We want the thickness of a film with (001) faces at which the mean nearest-neighbour distance of Pt (fcc) comes to 2.715 Å, give or take 0.001 Å. Calculations with EAM in LAMMPS should tell us. The settings available for runs are 6, 7.9, 9.9 and 11.9 Å, and only those.

First up is 11.9 Å, giving 2.727 Å. Run one was already at the end of the range, and the value was too high. That leaves one direction to go, so the next run used 7.9 Å. Result: 2.715 Å. The search ends here, since this is within the tolerance. Total: two runs.